### Share of Ti replaced by Zn that gives TiRu (CsCl type) the wanted density of states near the Fermi level

For TiRu (CsCl type), the density of states near the Fermi level depends on the share of Ti replaced by Zn. This search finds the share of Ti replaced by Zn that gives a density of states near the Fermi level of 0.342 states/eV per atom, within 0.010 states/eV per atom. The calculations are done with PBE in VASP 6.6.1. The available settings are limited to 0, 6.25, 12.5 and 25 %.

The first run is at 6.25 %. It gives 0.302 states/eV per atom. The first value falls short of the target. To find the direction, a second run is made at 0 %. Its result is 0.298 states/eV per atom.

The last step went in the wrong direction. The next run is at 25 %, on the other side. It gives 0.639 states/eV per atom. Since the target lies between the values at 6.25 % and 25 %, the search narrows to that range. The next setting is 12.5 %. It gives 0.375 states/eV per atom. The results for the neighbouring settings 6.25 % and 12.5 % enclose the target of 0.342 states/eV per atom. Both lie outside the tolerance. The workflow reports 12.5 % as the closest, with 0.375 states/eV per atom. A straight line through the two results crosses the target at about 9.7 %.